At what share of Ta replaced by Nb does the density of NaTaO3 (cubic perovskite) come to 5.1 g/cm³, within 0.1 g/cm³? This is answered by calculations with LDA, carried out in Quantum ESPRESSO. Within this data set, results can only be looked up at 0, 25, 50, 75 and 100 %.

At 25 %, the first calculation gives 6.3 g/cm³.

The value is above the target, and a single run does not show the direction to take. A second run at 0 % gives 6.9 g/cm³.

The last two runs define a straight line that meets the target at about 75 %. The nearest setting available is 75 %, where the calculation gives 5.1 g/cm³.

The result is within the tolerance, so the search stops here.